# Finding the pressure that gives In3Cu2 (C2/m) the desired mean nearest-neighbour distance

This section follows a search for the pressure that brings the mean nearest-neighbour distance of In3Cu2 (C2/m) to 2.674 Å, with a tolerance of 0.003 Å, based on r2SCAN runs in the unnamed plane-wave code. Runs are available at 0, 2.5, 5 and 7.5 GPa and at no other settings, which means the setting in question can only be one of these.

Starting at 0 GPa, the calculation gives 2.724 Å. It is known that pressure usually brings the atoms closer together. With the current value too high, this pointed the search toward 5 GPa, and the run there gave 2.688 Å. A straight line through the last two runs reaches the target at about 6.9 GPa, so the nearest available setting, 7.5 GPa, is taken next and gives 2.673 Å. This lies within the tolerance, so the search ends here after three runs.